This search looks for the strain along [010] under uniaxial stress at which the volume per atom of TiSi2GeN4O2 (P1) comes to 13.282 Å³, within 0.010 Å³. Each run uses PBEsol in VASP. Only the values -2.4, -1.2, 0, +1.2 and +2.4 % can be sampled in the calculations.

The search begins at −2.4 %, which gives 13.148 Å³. The value so far is too low. We know that stretching a crystal usually gives it more volume. The next run therefore used 0 %. It gave 13.283 Å³. This result lies close enough to the target of 13.282 Å³. The search stops after two runs. By interpolation, the value would be exactly 13.282 Å³ at about −0.02 %.